Among 11 crystals of space group R3m, we look for one whose maximum zone-centre phonon frequency without LO shift is 670.39 cm⁻¹, to within 10.00 cm⁻¹. Each candidate is calculated in turn with PET-OMat-S, using UPET. Earlier calculations give the bulk modulus of every candidate. These values are collected in the following table.

```
candidate    bulk modulus (GPa)
Ta3Co7W3                    234
Y3Sc3GaN7                   172
Al4As3P                      71
ZnCd4Te4Se                   37
NaTiIN                       59
Mg4Hg4Se3S5                  48
Li2CdSiGe2                   46
ZnAl3C3                     147
Ti2AlNi2P                   140
HfTaVC2                     217
V2GaC                       162
```

Within crystals of space group R3m, earlier results show a higher bulk modulus mostly paired with a higher maximum zone-centre phonon frequency without LO shift, and this is what guides the choice here.

The search starts with NaTiIN. Its maximum zone-centre phonon frequency without LO shift is 361.08 cm⁻¹.

Too low. Following the rule of thumb, we choose Y3Sc3GaN7, whose bulk modulus of 172 GPa is higher, and find 596.41 cm⁻¹.

A straight line through the last two results puts the target at a bulk modulus of about 208 GPa. Of the remaining candidates, HfTaVC2 comes nearest, at 217 GPa, and it gives 668.88 cm⁻¹.

Since the result is within the tolerance, the search has found its crystal.